Here I determine, with optB88-vdW calculations in CP2K, the share of V replaced by W at which Ti3V2Si3 (P6_3/mcm) has a lattice parameter a of 7.400 Å within 0.004 Å. The available settings are 0, 25, 50, 75 and 100 %, and I have no runs between them.

Starting at 100 %, I get 7.421 Å.

At the extreme setting used first, the computed value is too high. The remaining settings lie on a single side, and 75 % is taken next. It gives 7.401 Å.

The target is met at 75 %, with 7.401 Å, after two runs.